### Screening crystals that contain aluminium by heat capacity at 300 K

Using PET-OMAD-S in UPET, candidates among 12 crystals that contain aluminium are calculated one by one until one has a heat capacity at 300 K within 0.10 J/(K·mol of atoms) of 23.85 J/(K·mol of atoms). From earlier calculations, the candidates have the mean nearest-neighbour distances shown in the table.

| candidate | mean nearest-neighbour distance (Å) |
|---|---|
| AlIn3Sb4 (P-43m) | 2.73 |
| AlGaCdS4 (I-4) | 2.30 |
| AlIn3As4 (I-42m) | 2.53 |
| AlOs (CsCl type) | 2.59 |
| NbAl3 (I4/mmm) | 2.70 |
| Al3InSb4 (P-43m) | 2.69 |
| LiAl2Pt (Heusler) | 2.61 |
| AlGa3Sb4 (R3m) | 2.65 |
| Zr2AlB6 (R-3m) | 2.00 |
| Al4AsP3 (P-4m2) | 2.38 |
| AlGaNi2 (Heusler) | 2.48 |
| AlGa2InAs4 (P-4m2) | 2.48 |

Since earlier results for crystals that contain aluminium mostly pair a larger mean nearest-neighbour distance with a higher heat capacity at 300 K, this trend directs the search.

The search begins with AlGa3Sb4, which gives 23.68 J/(K·mol of atoms). That is too low, so a crystal with a larger mean nearest-neighbour distance comes next: NbAl3, with a mean nearest-neighbour distance of 2.70 Å. It gives 22.78 J/(K·mol of atoms). Against the rule of thumb, NbAl3 moved the value away from the target. The mean nearest-neighbour distance alone does not decide, and the search goes on. To bring the value up, AlIn3Sb4 is taken next, since its mean nearest-neighbour distance is larger (2.73 Å). The result is 23.95 J/(K·mol of atoms). That matches the target of 23.85 J/(K·mol of atoms), and the search stops after three runs.